PBEsol calculations in VASP 6.6.1 are run on 11 crystals of space group I-42m, one at a time, until one shows an effective electron mass of 1.42 mₑ within 0.05 mₑ.

The table lists the band gap of each candidate, taken from earlier calculations.

| candidate | band gap (eV) |
|---|---|
| LuYAl2O6 | 3.75 |
| LiInCd2Se4 | 1.11 |
| LaScAl2O6 | 3.06 |
| InB3P4 | 0.52 |
| HfZnGa2N4 | 2.19 |
| HfCu2HgS4 | 0.62 |
| Al4GeSb2Te | 0.92 |
| Li3NbO4 | 5.31 |
| Na4Mg3ZnAs4 | 0.82 |
| KHf2SbO6 | 1.85 |
| Zr2HfSiO8 | 4.01 |

Earlier calculations on crystals of space group I-42m show band gaps and effective electron masses rising mostly together: a larger band gap tends to come with a larger effective electron mass. The search relies on this.

InB3P4 is calculated first and gives 0.28 mₑ. To raise the value, the next choice has a larger band gap: LaScAl2O6, with 3.06 eV, giving 1.30 mₑ. A linear estimate from the last two results places the target near a band gap of 3.36 eV. The closest candidate left is LuYAl2O6, at 3.75 eV, which yields 0.70 mₑ. The rule of thumb fails for LuYAl2O6, whose result is further from the target. Since the band gap does not tell the whole story, the search continues. To raise the value, the next choice has a larger band gap: Li3NbO4, with 5.31 eV, giving 2.47 mₑ. The last two results, joined by a straight line, point to a band gap of roughly 4.38 eV. Among those left, Zr2HfSiO8 is closest at 4.01 eV, and its result is 1.41 mₑ. That matches the target of 1.42 mₑ, and the search among the crystals stops here.